I wanted to find, among 8 crystals that contain scandium, one with a minimum direct gap of 1.1 eV give or take 0.1 eV. Each candidate was calculated in turn with PBE in VASP 6.6.1.

From earlier calculations I already had the formation energy of each candidate:

```
candidate   structure  formation energy (eV/atom)
MgSc2N2F2       F-43m                      −2.222
Sc4InN5          Immm                      −1.442
SrScCuS3         Cmcm                      −1.615
YScAl2N4         Cmmm                      −1.189
LuScAlInO6         R3                      −2.835
KScZr2O6       P4/mmm                      −2.880
ScAlMgO4          R3m                      −3.111
CaYScO4          I4mm                      −3.200
```

Among crystals that contain scandium, a higher formation energy has mostly gone with a smaller minimum direct gap in earlier results. I relied on that when picking candidates.

For MgSc2N2F2, my first candidate, the minimum direct gap is 2.2 eV. This is too high, so a crystal with a higher formation energy is next: SrScCuS3, with −1.615 eV/atom. It gives 1.1 eV. So this is the crystal I was looking for.